The question is which biaxial strain in the (001) plane gives ZnSe (zinc blende) a band gap of 2.404 eV, with a tolerance of 0.001 eV. HSE06@PBE calculations in GPAW 26.7.0 settle it. Before these calculations, all structures had been relaxed with PBEsol. Only the settings -2, -1, 0, +1 and +2 % are available for calculation, and no values in between can be run.

At 0 %, the first calculation gives 2.392 eV.

That is too low, and one run does not show which way to go, so a second run follows at -2 %. It gives 2.404 eV. This is within the tolerance. The search is complete after two runs.